This search uses WC in SIESTA to find out at which biaxial strain in its plane the effective electron mass of CdMoSeO6 (single layer) comes to 1.3 mₑ, within 0.1 mₑ. The available settings are limited to -3, -1.5, 0 and +1.5 %.

At 0 %, the first result is 2.2 mₑ.

This is too high, and the right direction is not yet known. At -3 %, the second run gives 1.3 mₑ. This result is within tolerance, and the search is done.